The question is at which biaxial strain in the (001) plane the density of Cr3WO8 (Pm) reaches 5.85 g/cm³. A tolerance of 0.01 g/cm³ is allowed. Calculations with PBE in the unnamed plane-wave code answer it. Only the following settings can be computed: -1.5, -1, -0.5 and 0 %.

The search begins at 0 %. This gives 5.74 g/cm³. The value so far is too low. We know that stretching a crystal usually lowers its density. The next setting is therefore -1 %. It gives 5.81 g/cm³.

A straight line through the last two runs reaches the target at about -1.57 %. The nearest available setting is -1.5 %. It gives 5.85 g/cm³. The result is close enough to 5.85 g/cm³. No further run is needed.

Each run described above appears once in the next table. The rows follow the order of the calculations.

```
strain (%)  density (g/cm³)
0                      5.74
-1                     5.81
-1.5                   5.85
```